The task is to find which of 10 crystals that contain silicon has a density of 9.8 g/cm³, within 0.3 g/cm³. The density is calculated for one candidate at a time with LDA in Quantum ESPRESSO 7.5. The candidates and their known values of the mean atomic mass are listed below.

```
candidate              mean atomic mass (u)
ZrHfSiGe (P4/mmm)                        93
MgSiN2 (P3m1)                            20
Si4GeC3 (P-43m)                          28
SiGe (wurtzite)                          50
TiVSi4 (Amm2)                            35
Pt2SiGe (Pmc2_1)                        123
TiSi2 (fluorite)                         35
ZrTiSiGe (Pm)                            60
NiPtSi (half-Heusler)                    94
Si3N4 (Fd-3m)                            20
```

For crystals that contain silicon, previous results indicate that the density is mostly higher when the mean atomic mass is higher. This is used to order the candidates.

First, SiGe was calculated, giving 4.0 g/cm³.

The value lies below the target. The next calculation was for ZrHfSiGe, which has a higher mean atomic mass (93 u), and the result was 8.2 g/cm³.

Too low. Following the rule of thumb, Pt2SiGe was chosen next for its higher mean atomic mass of 123 u, and it gave 13.4 g/cm³.

Drawing a straight line through the previous two results pointed to a mean atomic mass of about 102 u. Among those left, NiPtSi (94 u) was closest. Its result was 11.2 g/cm³.

The search ends here without a match. On the results so far and the rule that guided the search, the wanted crystal should have a mean atomic mass between 93 u and 94 u, yet none of the untried candidates falls in that range. The closest result was that of NiPtSi, at 11.2 g/cm³.